Tuning the volume per atom of Ga2Au (antifluorite) by changing the strain along [001] under uniaxial stress

In this example we wanted to know at which strain along [001] under uniaxial stress the volume per atom of Ga2Au (antifluorite) reached 18.999 Å³, within 0.006 Å³. We answered this with WC calculations in GPAW. We restricted ourselves to -2.4, -1.2, 0, +1.2 and +2.4 %, because no calculations could be carried out at any other setting.

As a starting point we chose 0 %. The result was 19.029 Å³. At this point the value was too high. We knew that stretching a crystal usually gives it more volume, so we chose -2.4 % as the next setting, on the side that this pointed to. It gave 18.961 Å³.

From the last two points, a straight line gave about -1.1 % for the target. The nearest available setting was -1.2 %. It gave 18.996 Å³. That result fell within the tolerance of the target, and we ended the search after three runs.

To review the procedure, the table below shows every run in the order in which it was performed.

| strain (%) | volume per atom (Å³) |
|---|---|
| 0 | 19.029 |
| -2.4 | 18.961 |
| -1.2 | 18.996 |